# Tuning the band gap of MoSeS (P-3m1) through the biaxial strain in the (0001) plane

Question: at which biaxial strain in the (0001) plane does the band gap of MoSeS (P-3m1) reach 0.402 eV, within 0.030 eV? Calculations with LDA in GPAW answer it. Before these calculations, the crystal structures had been relaxed with r2SCAN+D3(BJ). Runs are possible only at -1.6, -0.8, 0, +0.8 and +1.6 %.

Starting at 0 % gives 0.561 eV.

This is above the target. With a single run the direction is unclear, so +0.8 % is tried next: 0.407 eV. The target, 0.402 eV, is reached within tolerance, so the search ends here after two runs.